Using PBE+D2 in Quantum ESPRESSO, I searched for the biaxial strain in the (111) plane that brings the in-plane stress of BAs (zinc blende) to 8.012 GPa, within 0.900 GPa. Runs can be done at -2.4, -1.2, +1.2 and +2.4 % and at no other setting.

My first run was at -2.4 %. It gave -9.559 GPa. The current value is too low. More stretching needs more tensile stress, so I chose +1.2 % as the next setting. It gave 4.136 GPa. A straight line through the last two runs reaches the target at about +2.2 %. The nearest setting available is +2.4 %, and it gave 7.870 GPa. Since this lies within the tolerance, no further runs were needed. The search took three runs in total.

For reference, here are all of these runs in the order they were carried out.

\begin{tabular}{lr}
\hline
strain (\%) & in-plane stress (GPa) \\
\hline
-2.4 & -9.559 \\
1.2 & 4.136 \\
2.4 & 7.870 \\
\hline
\end{tabular}